Target: an electron affinity of 3.634 eV ± 0.010 eV for MgZnO2 (P3m1). Parameter varied: thickness of a film with (11-20) faces. Method: PBEsol, VASP. The protocol allows calculations at 4.9, 6.5, 8.2 and 9.8 Å and at no intermediate or further settings.

An initial run at 6.5 Å returns 3.571 eV. The value falls short of the target, and one run does not show which way to go, so 4.9 Å is tried next. It gives 3.471 eV. The result moved away from the target, so the direction is reversed and 8.2 Å is tried, yielding 3.629 eV. The value is within the tolerance, which ends the search after three runs.